# Picking a crystal by elastic constant C12 from among crystals that contain lead

Let's find a crystal among 16 crystals that contain lead whose elastic constant C12 is 54.8 GPa, within 4.0 GPa. We run VASP 6.6.1 with PBEsol on one candidate at a time. We start from what earlier calculations tell us about the mean nearest-neighbour distance of each candidate:

| candidate | structure | mean nearest-neighbour distance (Å) |
|---|---|---|
| CdCu2Pb | Heusler | 2.843 |
| ZrPb2O6 | P-3m1 | 2.233 |
| Sc3PbC | Pm-3m | 2.442 |
| RuPbO3 | cubic perovskite | 2.127 |
| Li2AgPb | F-43m | 2.870 |
| Zr2HfPb3O9 | P3m1 | 2.108 |
| KBaNbPbO6 | F-43m | 2.185 |
| Li2Pb | antifluorite | 2.843 |
| ZnPbAsP | P3m1 | 2.485 |
| Si5PbC6 | P31m | 1.912 |
| PbTe | WC type | 3.249 |
| Si7PbC8 | F-43m | 1.907 |
| MgPb3S4 | R-3m | 2.836 |
| ZnPbTe2 | R-3m | 2.952 |
| SrPbF4 | R-3m | 2.506 |
| MgPb2SeS2 | I4/mmm | 2.718 |

For crystals that contain lead, earlier results suggest that a larger mean nearest-neighbour distance mostly goes with a lower elastic constant C12. That tells us which candidate to try. The first candidate is PbTe, which gives 29.7 GPa. This is below the target. The next crystal is Li2AgPb, whose mean nearest-neighbour distance of 2.870 Å is smaller. It gives 42.6 GPa. Linearly, the last two results point to a mean nearest-neighbour distance near 2.512 Å. The closest candidate still open is SrPbF4 at 2.506 Å, which gives 55.6 GPa. That settles it: this is the crystal we were looking for, found after three runs.